Which pressure gives NiCu7Ag2Pt2 (Pmmm) a volume per atom of 12.453 Å³, within 0.050 Å³? Runs with PBEsol in CP2K 2026.2 settle this. The available settings are 0, 4, 8, 12 and 16 GPa. Runs cannot be performed anywhere else.

The first run, at 0 GPa, gives 12.974 Å³. The current result is too high. Given that pressure lowers the volume per atom, 4 GPa is the sensible next choice, and it yields 12.699 Å³.

A straight line through the two latest results meets the target near 7.6 GPa, so the next run is at 8 GPa: 12.457 Å³. That lies within the tolerance, and the search is complete after three runs.